To find the biaxial strain in the (0001) plane that brings the mean nearest-neighbour distance of Ga3InTe2Se2 (P3m1) to 2.578 Å (within 0.001 Å), a series of PET-OMat-S+D3(BJ) calculations was run in UPET 0.3.1. Runs are available only at -1, 0, +1 and +2 %.

At +2 %, the starting point, the result is 2.599 Å. The value so far is too high. Since stretching a crystal usually moves its atoms apart, the next run moves to 0 %, which gives 2.584 Å.

On a linear estimate the target lies at about -0.8 %. Running at the nearest available setting, -1 %, yields 2.578 Å. The result meets the target (2.578 Å) within tolerance. Search complete.